Finding the strain along [100] under uniaxial stress that gives Co3Ni2Si10 (C2/m) a target mean nearest-neighbour distance

To find the strain along [100] under uniaxial stress that brings the mean nearest-neighbour distance of Co3Ni2Si10 (C2/m) to 2.277 Å (within 0.001 Å), I ran a series of PBEsol calculations with VASP. You can't pick an arbitrary value here. Runs are possible only at -3, -2, -1 and 0 %.

The first run, at 0 %, gives 2.288 Å. The value so far is too high. Since stretching a crystal usually moves its atoms apart, the next setting to try is -2 %, and that gives 2.278 Å. -2 % is the answer, with 2.278 Å, reached in two runs.